The question was at which biaxial strain in the (100) plane the band gap of TaNb2VO10 (Amm2) reached 1.86 eV, within 0.01 eV. It was answered with PBEsol calculations in VASP 6.6.1. Runs were available for -1, 0, +1 and +2 %, and only for these.

Starting at 0 %, the calculation returned 1.83 eV. A second run was made at +1 %, because the value was too low and one run did not show the direction. This run gave 1.74 eV.

The last step went the wrong way, so −1 %, on the other side, was run next. It gave 1.88 eV. The search ended without a setting within the tolerance. Settings −1 % and 0 %, which were neighbours, gave results on either side of 1.86 eV. −1 % came closest with 1.88 eV. Linear interpolation between them placed the target at about −0.6 %.